Among 11 crystals that contain cobalt, one with a net spin moment per atom of 1.8 μB is sought. The tolerance is 0.1 μB. Candidates are calculated one after the other with PBE in SIESTA. The crystal structures were relaxed beforehand with PBEsol.

The density of states near the Fermi level of every candidate is known from earlier calculations. It is listed below.

| candidate | structure | DOS within 0.2 eV of the Fermi level (states/eV per atom) |
|---|---|---|
| LaCoPdSi2 | I-4m2 | 0.58 |
| Co2Pd | Immm | 1.11 |
| MnFeCoPd | Pmmm | 1.44 |
| FeCo | I4_1/amd | 1.03 |
| CoIr | P-3m1 | 0.96 |
| Co2Pd | P6_3/mmc | 1.16 |
| Co4NiCu5 | P4/mmm | 0.94 |
| Co2NiIr | P3m1 | 1.26 |
| Co3Cu | P-6m2 | 0.98 |
| SrCoO3 | cubic perovskite | 0.64 |
| Co3NiCu | R3m | 0.90 |

The candidates are crystals that contain cobalt. For such crystals that contain cobalt, earlier results link a higher density of states near the Fermi level with a larger net spin moment per atom in most cases. The choice relies on this link.

First candidate: Co3Cu. The calculation gives 1.2 μB. This lies below the target. The search moves to a higher density of states near the Fermi level. The candidate is Co2NiIr (1.26 states/eV per atom), and it gives 1.1 μB. The value for Co2NiIr lies further off than before. Other things besides the density of states near the Fermi level matter. The search proceeds. Since the result is too low, we move to MnFeCoPd, whose density of states near the Fermi level of 1.44 states/eV per atom is higher. Its result is 1.8 μB. MnFeCoPd gives 1.8 μB. That meets the target of 1.8 μB. The search took three runs.